# Finding the share of S replaced by Br that gives ZnS (zinc blende) a set maximum gap near the Fermi level

Find, with PBEsol in GPAW, the share of S replaced by Br that gives ZnS (zinc blende) a maximum gap near the Fermi level of 1.95 eV within 0.01 eV. The available settings are 0, 3.7, 6.25 and 12.5 %, and no others.

The first run, at 3.7 %, gives 1.99 eV. This is too high. To find the direction, a second run at 6.25 % gives 1.95 eV. This matches 1.95 eV within the tolerance. The search ends after two runs.